The target is a mean nearest-neighbour distance of 2.823 Å for Sn (diamond), with a tolerance of 0.001 Å. We vary the biaxial strain in the (111) plane and calculate each setting with GFN1-xTB in tblite. The choice is limited to -1, 0, +1 and +2 %. Runs at other settings are not possible.

The first run, at 0 %, gives 2.817 Å.

The result so far is too low, and stretching a crystal usually moves its atoms apart. On that basis the search continues with +2 %, which returns 2.823 Å.

The result lies within the tolerance, which completes the search after two runs.